This search concerns Co (hcp). We want its density to come to 9.221 g/cm³, within 0.050 g/cm³, by choosing the biaxial strain in the (0001) plane. Each setting is calculated with SevenNet-l3i5 in SevenNet. The runs are limited to -4.5, -3, -1.5 and 0 %.

The first setting tried is 0 %. It yields 9.054 g/cm³. Our value is too low. It is known that stretching a crystal usually lowers its density. This points to −1.5 % as the next setting. With −1.5 %, the value is 9.315 g/cm³. The search ends without a match. The results for −1.5 % and 0 % lie on either side of 9.221 g/cm³. Both miss the tolerance. We report −1.5 %, with 9.315 g/cm³, as the closest. Between the two results, a straight line reaches 9.221 g/cm³ at about −1.0 %.